Which of 11 crystals that contain calcium has an effective electron mass of 0.433 mₑ, within 0.020 mₑ? The effective electron mass is calculated for one candidate at a time with LDA in VASP. The calculations start from structures that were relaxed earlier with PBE. The table below lists the band gap of each candidate, taken from earlier calculations.

```
candidate      structure  band gap (eV)
CaZr2SnO6           Pmm2           2.82
SrCaSn2O6         P4/mmm           1.12
BaCaYBiO6          F-43m           2.08
CaClF             P4/nmm           5.43
CaLi2Si2O6           R-3           3.05
Ba2SrCaZr4O12     I4/mmm           3.09
CaHfAl2O6            R32           3.69
SrCaZr2O6         P4/mmm           3.18
Ca2TiPbO6         P4/mmm           0.45
BaCaZr2O6           Amm2           3.26
Ba2CaTi3O9        P4/mmm           1.65
```

Earlier results for crystals that contain calcium show that those with a larger band gap mostly have a larger effective electron mass. The next candidate is chosen with this in mind.

The search begins with CaZr2SnO6, which gives 0.647 mₑ.

The result is above the target. The search therefore moves to a crystal with a smaller band gap, SrCaSn2O6 (1.12 eV), which gives 0.194 mₑ.

By a straight line through the two latest results, the target lies near a band gap of 2.02 eV. So next is BaCaYBiO6, at 2.08 eV: 0.372 mₑ.

The search over three runs did not find the crystal it was looking for. Based on the guiding rule and the values obtained, its band gap should lie between 2.08 eV and 2.82 eV. No untried candidate falls in this window. The value closest to the aim was 0.372 mₑ, for BaCaYBiO6.